For Co3Sn2 (R-3m), where does the maximum atomic spin moment hit 0.582 μB, to within 0.005 μB, as we vary the biaxial strain in the (0001) plane? We find out with PBE in FLEUR. The starting point is a set of structures relaxed with PBEsol, a different method from the one behind these results. We're limited here, because the only settings available for a run are 0, +1.5, +3 and +4.5 %.

First we try +1.5 %. That gives 0.485 μB. We're too low, and we need a second point to see the trend, so we run at +3 %. The result is 0.521 μB.

Following a straight line through the last two results lands us near +5.5 %. Running at the closest setting, +4.5 %, we get 0.582 μB. That result is within the tolerance, and the search ends.